We want the band gap of Zn7HgTe7Se (Pm) at 1.347 eV, within 0.009 eV. Calculations with HSE06@PBE in GPAW tell us which strain along [001] under uniaxial stress achieves this. r2SCAN supplies the relaxed structures on which these calculations rest. Here the calculation accepts only a few settings, namely -2, -1, 0, +1 and +2 %.

A first calculation at 0 % gives 1.310 eV. That is too low, and one run does not show which way to go, so we try -1 %. It gives 1.353 eV. We are now within the tolerance, so no further run is needed. The search takes two runs in total.